## Which biaxial strain in the (0001) plane gives Li2TaNbO6 (R-3) the wanted mean nearest-neighbour distance

The target is a mean nearest-neighbour distance of 2.005 Å for Li2TaNbO6 (R-3), within 0.001 Å, and the setting to find is the biaxial strain in the (0001) plane. The runs used MACE-MPA-0 in MACE. Runs are possible only at 0, +0.8, +1.6 and +2.4 %.

Starting at +1.6 % gives 2.019 Å.

The value so far is too high. Since stretching a crystal usually moves its atoms apart, the next run was 0 %, which gave 2.005 Å.

This meets the target of 2.005 Å within the tolerance, and the search stops after two runs.